**Screening films with (11-20) faces for a target electron affinity**

Which of 10 films with (11-20) faces has an electron affinity of 4.11 eV, within 0.10 eV? The electron affinity is calculated for one candidate at a time with HSE06 in VASP. The crystal structures had been relaxed beforehand with LDA.

The band gap of each candidate is known from earlier calculations and is listed below.

| candidate | crystal structure | film | band gap (eV) |
|---|---|---|---|
| Sr2CaF6(11-20) | P-3m1 | 7.9 Å | 7.214 |
| BaSrCuBrO2(11-20) | R3m | 6.1 Å | 2.648 |
| AlB3As2P2(11-20) | R3m | 8.5 Å | 1.115 |
| InSb(11-20) | wurtzite | 11.4 Å | 1.460 |
| YScAlN3(11-20) | P3m1 | 9.5 Å | 1.984 |
| Sc2InN3(11-20) | P3m1 | 6.9 Å | 2.291 |
| K2BrCl(11-20) | R-3m | 8.8 Å | 5.298 |
| InGaZnO4(11-20) | R3m | 8.2 Å | 3.140 |
| GaAlAs2(11-20) | R3m | 6.0 Å | 0.799 |
| Zn2AsBr(11-20) | R3m | 6.1 Å | 2.321 |

The selection is guided by a trend seen in earlier results for films with (11-20) faces: those with a larger band gap tend to have a smaller electron affinity.

The search starts with Sr2CaF6(11-20), and the result is 0.91 eV. The value lies below the target. Moving to a smaller band gap, the next choice is BaSrCuBrO2(11-20) (band gap: 2.648 eV), with the result 1.39 eV. The result is too low, so a crystal with a smaller band gap is taken next: GaAlAs2(11-20), with a band gap of 0.799 eV. It gives 4.78 eV. A straight line through the last two results puts the target at a band gap of about 1.164 eV. Of the remaining candidates, AlB3As2P2(11-20) comes closest (1.115 eV), and it gives 4.44 eV. The result is too high, so a crystal with a larger band gap is taken next: InSb(11-20), with a band gap of 1.460 eV. It gives 3.60 eV. The search ends without a match. Based on the results so far and the rule guiding the search, the wanted crystal should have a band gap between 1.115 eV and 1.460 eV, yet none of the untried candidates falls in that range. The closest result was that of AlB3As2P2(11-20), at 4.44 eV.